Tuning of the mean nearest-neighbour distance of NbAl3 (I4/mmm) by strain along [001] under uniaxial stress

Sought is the strain along [001] under uniaxial stress at which NbAl3 (I4/mmm) has a mean nearest-neighbour distance of 2.694 Å, within 0.001 Å. Calculations with PBEsol in Quantum ESPRESSO are used. The settings available for runs are limited to 0, +1.2, +2.4 and +3.6 %.

The first run, at 0 %, gives 2.702 Å. The opening run at the outermost setting gave too high a value. The search was accordingly continued on the only side left, with +1.2 %, for which 2.697 Å was obtained. From a straight line through the last two results, the target is expected at about +1.9 %. The run at +2.4 %, the nearest possible, gives 2.694 Å. This is within the tolerance, and the search ends.